We searched for the biaxial strain in its plane that brought the minimum direct gap of GeSe (single layer) to 1.006 eV, within 0.020 eV, using PBEsol calculations performed with VASP. The grid of settings comprised -1.5, 0, +1.5 and +3 % only.

The search began at 0 %, where the value was 0.893 eV. The value was too low. To establish which way to proceed, a second run was carried out at +1.5 %, with the result 1.017 eV. This lay close enough to the target of 1.006 eV, and the search stopped after two runs. Between the runs, interpolation gave about +1.37 % as the setting for exactly 1.006 eV.